The aim of this search is the strain along [001] under uniaxial stress that brings the mean nearest-neighbour distance of La4Ni3O10 (I4/mmm) to 2.0691 Å within 0.0004 Å. All runs use PBEsol in VASP. I have set up calculations at 0, +0.5, +1 and +1.5 % only. Settings between these values are not possible.

At 0 % I get 2.0639 Å.
The value so far was too low. Since stretching a crystal usually moves its atoms apart, I moved to +1 %, on the side this points to, and obtained 2.0694 Å.
This result lies within the tolerance, and I ended the search at this point.
From interpolation between the runs, I put the exact point for 2.0691 Å at about +0.945 %.